The question is which of 11 crystals of space group Pmmm that contain nickel has a maximum atomic spin moment of 2.566 μB, within 0.040 μB. The maximum atomic spin moment is calculated with PW91 in SIESTA, one candidate at a time. The crystal structures were relaxed beforehand with PBEsol, not with the method used for these values.

The density of states near the Fermi level of every candidate is available from previous calculations, listed below.

| candidate | DOS within 0.2 eV of the Fermi level (states/eV per atom) |
|---|---|
| MnFe2CoNi4 | 0.7 |
| FeCoNiPd | 0.7 |
| Mn2CoNi | 1.3 |
| Fe2CoNi4Pt | 0.6 |
| Fe2NiPt | 0.6 |
| CoNiPt2 | 1.1 |
| FeCoNi2 | 0.8 |
| Fe2CoNi | 0.9 |
| Fe2CoNi4Pd | 0.6 |
| MnFeCoNi | 1.3 |
| FeCoNiPt | 0.7 |

What helps in picking candidates is that, for crystals of space group Pmmm that contain nickel, earlier results mostly pair a higher density of states near the Fermi level with a smaller maximum atomic spin moment.

The calculation for FeCoNiPt, the first candidate, gives 2.874 μB. To bring the value down, the next candidate needs a higher density of states near the Fermi level. That is FeCoNi2, with 0.8 states/eV per atom, which gives 2.725 μB. A straight line through the last two results puts the target at a density of states near the Fermi level of about 0.9 states/eV per atom. Of the remaining candidates, Fe2CoNi comes nearest (0.9 states/eV per atom), and it gives 2.560 μB. So this crystal is the one, found after three runs.